Ba2HfTiO6 (P4/mmm) and the biaxial strain in the (001) plane needed for a target density

We look for the biaxial strain in the (001) plane that brings the density of Ba2HfTiO6 (P4/mmm) to 7.468 g/cm³, within 0.020 g/cm³, using PBEsol calculations in Quantum ESPRESSO 7.5. We can compute the crystal only at -1.5, 0, +1.5 and +3 %.

The search opens at 0 % with a result of 7.322 g/cm³. The current value is too low. It is known that stretching a crystal usually lowers its density, so the search shifts to −1.5 % and finds 7.480 g/cm³. This result lies close enough to the target of 7.468 g/cm³, and the search ends after two runs. Interpolating between the runs, exactly 7.468 g/cm³ would fall at about −1.39 %.